**Steering the band gap of Mg2Zn2SeS3 (P3m1) with the thickness of a film with (11-20) faces**

Which thickness of a film with (11-20) faces puts the band gap of Mg2Zn2SeS3 (P3m1) at 2.702 eV, allowing 0.020 eV either way? Runs with PBEsol in Quantum ESPRESSO provide the answer. Runs were possible at a fixed set of values, namely 3.9, 5.9, 7.9 and 9.8 Å.

The search begins at 9.8 Å, which gives 2.491 eV. Starting at one end of the range gave a value below the target. The search can now only go in one direction. It continues with 7.9 Å. The result there is 2.667 eV.

The last step went the right way, but not far enough. The next run goes further, to 5.9 Å, and gives 2.709 eV. That is within the tolerance, so the search ends here.